Using LDA in Elk, I looked for the pressure at which the maximum atomic spin moment of MnCrSe2 (P-3m1) equals 3.72 μB to within 0.02 μB. The geometries were relaxed beforehand, using PBE. I could only run the calculations at 0, 2.5, 5 and 10 GPa, so the answer has to come from those settings.

At 10 GPa, the result is 3.46 μB. Because I had started at an extreme setting and fallen short, there was only one direction left to go. I moved to 5 GPa and obtained 3.65 μB. A straight line through the last two runs reaches the target at about 3.2 GPa. The nearest setting available is 2.5 GPa, and it gives 3.72 μB. That is close enough to the target of 3.72 μB, so the search ends after three runs.